Calculations with WC in FLEUR serve to find the thickness of a film with (111) faces that brings the density of states near the Fermi level of Ni (fcc) to 1.73 states/eV per atom, to within 0.01 states/eV per atom. Geometries come from a separate, earlier relaxation with PBEsol. Calculations are available only at 4, 6, 8 and 10 Å, so the answer must be chosen from these settings.

A first calculation at 10 Å yields 1.69 states/eV per atom. The opening run, at the outermost setting, returned a value that is too low. The remaining candidates all lie on one side of it, so 6 Å follows, with a result of 1.82 states/eV per atom. Between 6 Å and 10 Å the value passes the target, so the search continues at 8 Å, which gives 1.73 states/eV per atom. The target of 1.73 states/eV per atom is thereby reached within the tolerance, after three runs in total.

The table below lists all runs described above, in the order in which they were performed.

```
thickness (Å)  DOS within 0.2 eV of the Fermi level (states/eV per atom)
10                                                                  1.69
6                                                                   1.82
8                                                                   1.73
```